For GaInSb2 (R3m), the question is which pressure gives a lattice parameter a of 4.42 Å, within 0.01 Å. Calculations with MACE-MPA-0, run in MACE, are used to answer it. Calculations are available only at the following settings: 0, 2, 4 and 8 GPa.

At 0 GPa, the starting point, the result is 4.53 Å. Because pressure usually shortens the lattice parameters, a result that is too high tells us which side to search on. The next run uses 4 GPa and gives 4.41 Å. This is within the tolerance, so the search ends here. Exactly 4.42 Å would lie at about 3.67 GPa, according to an interpolation between the runs.